**Finding the pressure that gives LaYGa2O6 (P4/mmm) the wanted lattice parameter c**

Using UPET with PET-OMat-S, I searched for the pressure at which the lattice parameter c of LaYGa2O6 (P4/mmm) comes to 7.693 Å, within 0.004 Å. The runs are limited to the following settings: 0, 2, 4 and 6 GPa.

Run 1 at 0 GPa comes out at 7.748 Å. The value so far is too high. Since pressure usually shortens the lattice parameters, the next run goes to 2 GPa, which gives 7.719 Å. A straight line through the last two runs reaches the target at about 3.8 GPa. The nearest available setting is 4 GPa, which gives 7.692 Å. That is within the tolerance, so the search stops here.